For GaInP2 (P3m1), the biaxial strain in the (0001) plane is adjusted until the strain normal to the plane comes to −0.78 %, within 0.08 %. The strain normal to the plane is calculated with GFN1-xTB in tblite. Runs are available only at -1.5, -0.75, +0.75 and +1.5 %.

The first setting is −1.5 %. It gives 0.86 %. So far the result is too high. Because a crystal that is stretched in a plane usually gets thinner across it, the search moved to +0.75 %. That run gave −0.41 %.

A straight line through the last two runs reaches the target at about +1.41 %. The nearest available setting is +1.5 %. It gives −0.80 %. This is within the tolerance of the target, so the search stops.

Below is a table of all runs from this description, listed in order of execution.

```json
[
  {"strain (%)": -1.5, "normal strain (%)": 0.86},
  {"strain (%)": 0.75, "normal strain (%)": -0.41},
  {"strain (%)": 1.5, "normal strain (%)": -0.80}
]
```